To identify which of 15 crystals that contain silicon reaches a formation energy of -0.953 eV/atom, within 0.070 eV/atom, the candidates are calculated in turn with LDA in VASP.

The table below lists the mean nearest-neighbour distance of the candidates as known from earlier calculations.

| candidate | structure | mean nearest-neighbour distance (Å) |
|---|---|---|
| Zn4Si3GeP8 | P-4 | 2.27 |
| Mn2Co4SiSb | R-3m | 2.35 |
| LaIrSi3 | I4mm | 2.52 |
| ZrTiSi2 | Cmmm | 2.61 |
| Ti5TaSi2C4 | P-3m1 | 2.19 |
| GaSi3 | Fm-3m | 2.69 |
| SiGeN2O | Cm | 1.70 |
| HfTa3Si4 | Pm | 2.49 |
| TaNbSi4 | F222 | 2.53 |
| SiTeO4 | Cmmm | 1.85 |
| TiCoNi2Si2 | Pmc2_1 | 2.27 |
| Ir3RuSi3Ge | R3 | 2.49 |
| Ta2VMoSi8 | P4/mmm | 2.58 |
| Zr2HfWSi4 | Pm | 2.53 |
| ZrSiO4 | I4_1md | 1.80 |

Earlier results for crystals that contain silicon indicate that a larger mean nearest-neighbour distance mostly comes with a higher formation energy, and the candidates are chosen with this in mind.

The first candidate is Ta2VMoSi8, for which a formation energy of -0.503 eV/atom is obtained.

As the value is too high, Mn2Co4SiSb is calculated next, its mean nearest-neighbour distance being smaller at 2.35 Å. The result is -0.189 eV/atom.

Against the rule of thumb, the result for Mn2Co4SiSb lies further from the target, so other factors besides the mean nearest-neighbour distance must play a role. The search continues. As the value is too high, Ti5TaSi2C4 is calculated next, its mean nearest-neighbour distance being smaller at 2.19 Å. The result is -0.910 eV/atom.

With this result, the search is concluded. This crystal meets the target.